**Finding the biaxial strain in the (010) plane at which Ca3MgF8 (Cmmm) reaches the wanted minimum direct gap**

We want to know at which biaxial strain in the (010) plane the minimum direct gap of Ca3MgF8 (Cmmm) comes to 6.94 eV, give or take 0.02 eV. The calculations were done with PBEsol in SIESTA 5.4.2. Keep in mind that we can run it at -3, -2, -1 and 0 %, and at no other setting.

Starting at 0 %, the result was 6.61 eV. The first run was at one end of the available settings, and its result came out too low. That leaves only the settings on one side, so the next run used -1 %, which gives 6.74 eV.

A straight line through the last two runs reaches the target at about -2.5 %. The nearest setting available is -3 %, which gave 6.95 eV. That meets the target within the tolerance, so there was no need to go further. In all, the search used three runs.

For reference, this is the full list of runs, in the same order as they were carried out.

| strain (%) | minimum direct gap (eV) |
|---|---|
| 0 | 6.61 |
| -1 | 6.74 |
| -3 | 6.95 |